### Finding the strain along [010] under uniaxial stress that gives FeNiB2 (Amm2) the wanted maximum atomic spin moment

Task: find the strain along [010] under uniaxial stress at which the maximum atomic spin moment of FeNiB2 (Amm2) reaches 0.807 μB, within 0.010 μB. Each trial is a PBEsol calculation in the unnamed plane-wave code. For this exercise, the available settings are limited to -2, -1, 0, +1 and +2 %.

We start at 0 % and obtain 0.880 μB. The value is too high. One run alone does not tell the direction, so we try −2 % next and get 0.711 μB. Next, a linear estimate from the last two runs gives about −0.9 %, so the run is made at −1 %. It gives 0.806 μB. The target of 0.807 μB is now met within the tolerance, and the search is complete.